Among 12 crystals that contain carbon, a crystal with a mean nearest-neighbour distance of 2.47 Å (tolerance 0.02 Å) is sought. Candidates are calculated one after the other with PET-OMat-S using UPET.

For each candidate, the mean atomic mass is available in advance, as shown below.

| candidate | mean atomic mass (u) |
|---|---|
| Ti4VCN4 (R3m) | 31 |
| WC (P3m1) | 98 |
| SnGeSiC (Pmm2) | 58 |
| Si3Sn4C (Pmm2) | 71 |
| CsRbB2C14 (Imm2) | 23 |
| Si4Ge2SnC3 (I-4m2) | 41 |
| Si3GeC2 (P6_3mc) | 30 |
| Co3SnC (Pm-3m) | 62 |
| Si2GeC3 (P3m1) | 27 |
| Ta6VSiC4 (P-6m2) | 101 |
| SnC (Pmma) | 65 |
| GePb2C (P6_3mc) | 125 |

In earlier results for crystals that contain carbon, the mean atomic mass and the mean nearest-neighbour distance mostly rise together: a higher mean atomic mass is accompanied by a larger mean nearest-neighbour distance. The choice of candidates follows this trend. The first crystal calculated is Co3SnC, with a mean nearest-neighbour distance of 2.08 Å. As the value lies below the target, GePb2C is selected, having a higher mean atomic mass of 125 u. It gives 2.46 Å. The search is ended here, since this crystal is the one sought. It was found after two runs.